# A crystal with a chosen longitudinal speed of sound among crystals that contain nickel

The question is which of 9 crystals that contain nickel has a longitudinal speed of sound of 6.6 km/s, to within 0.1 km/s. We answer it with PBEsol calculations in the unnamed code, one candidate at a time. The table below lists the volume per atom of each candidate from earlier calculations.

```json
[
  {"candidate": "GaNiCu", "structure": "P3m1", "volume per atom (Å³)": 12.14},
  {"candidate": "TiNiGe", "structure": "P-62m", "volume per atom (Å³)": 13.49},
  {"candidate": "Al4CoNi2Cu", "structure": "Pmmm", "volume per atom (Å³)": 11.88},
  {"candidate": "NiPt3W", "structure": "Cm", "volume per atom (Å³)": 14.17},
  {"candidate": "Ti3Ni2", "structure": "P-3m1", "volume per atom (Å³)": 14.85},
  {"candidate": "Ni2Pd2SiGe", "structure": "P4mm", "volume per atom (Å³)": 12.85},
  {"candidate": "ZnNiPb2", "structure": "P-3m1", "volume per atom (Å³)": 20.66},
  {"candidate": "Sc2Ni3S2", "structure": "R-3m", "volume per atom (Å³)": 14.52},
  {"candidate": "ZnNiSn2", "structure": "P-3m1", "volume per atom (Å³)": 18.67}
]
```

For crystals that contain nickel, earlier results link a larger volume per atom to a lower longitudinal speed of sound in most cases, which directs the search. We start with TiNiGe, whose longitudinal speed of sound comes out at 6.3 km/s. Being below the target, this points to a crystal with a smaller volume per atom, and GaNiCu, at 12.14 Å³, yields 4.9 km/s. For GaNiCu, the value departs from the target instead of approaching it, so volume per atom only partly guides the choice. We proceed with further candidates. Since the result is too low, the next candidate has a smaller volume per atom. For Al4CoNi2Cu (11.88 Å³), we obtain 6.6 km/s. Al4CoNi2Cu meets the target with 6.6 km/s, after three runs.